Searching crystals of three elements for a chosen maximum atomic spin moment

We ask which of 9 crystals of three elements has a maximum atomic spin moment of 3.01 μB, within 0.20 μB. The maximum atomic spin moment is calculated with PBE+U in VASP, one candidate at a time.

Each candidate's volume per atom is known from earlier calculations. These values are shown below.

```
candidate   structure  volume per atom (Å³)
GdAl7Au3         R-3c                  18.3
LiFe11O17          Cm                  13.0
Sr3Co2O6         R-3c                  12.7
GdAuAs           Pnma                  21.7
VCr2O5           Cmcm                  11.5
Eu2Ag3Si5        Ibam                  20.1
GdAu4C4      P4_2/nnm                  19.3
RbMnF5         Pmc2_1                  16.6
Eu2Ag12As7        P-6                  20.6
```

Within crystals of three elements, earlier results link a larger volume per atom to a larger maximum atomic spin moment in most cases, which offers a guide for the search.

1. For GdAu4C4, the first candidate, the calculated maximum atomic spin moment is 7.01 μB.
2. As the value is too high, the next candidate should have a smaller volume per atom. For LiFe11O17, with 13.0 Å³, the calculation gives 4.28 μB.
3. Being above the target, this result leads us to VCr2O5, which has a smaller volume per atom of 11.5 Å³. The calculation returns 2.95 μB.

With 2.95 μB, VCr2O5 meets the target of 3.01 μB, and the search ends after three runs.